This search concerns 11 crystals that contain oxygen, of which one with a mean nearest-neighbour distance within 0.0100 Å of 1.6823 Å is to be found. Each candidate is evaluated separately in GPAW 26.7.0 with PBEsol.

The table below lists the candidates together with their mean atomic mass, which is available beforehand.

```
candidate                  mean atomic mass (u)
GaInCu2O4 (P-3m1)                            47
ZnCo5O8 (F-43m)                              35
SrTiO3 (cubic perovskite)                    37
Ba2FeMoO6 (Fm-3m)                            52
Mg4ZnCdO6 (P-3m1)                            31
AgSbO3 (R-3c)                                56
MnGeO3 (R-3)                                 35
TiWO5 (Pm)                                   45
KYSn2O6 (Amm2)                               46
TiSiO4 (Cmcm)                                23
SrHfTiPbO6 (Pmmm)                            62
```

Among crystals that contain oxygen, a higher mean atomic mass has mostly been found together with a larger mean nearest-neighbour distance in earlier results, and the search is guided accordingly.

1. A first calculation for TiWO5 gave a mean nearest-neighbour distance of 1.8744 Å.
2. Since the value was above the target, ZnCo5O8 was tried next, with a lower mean atomic mass of 35 u. The result was 1.9082 Å.
3. Against the expected trend, ZnCo5O8 moved the value further from the target. Factors other than the mean atomic mass therefore play a part, and the search goes on. To bring the value down, the search moved to a lower mean atomic mass: TiSiO4, with 23 u, gave 1.6790 Å.

The value falls within the tolerance, so the search was stopped at this crystal.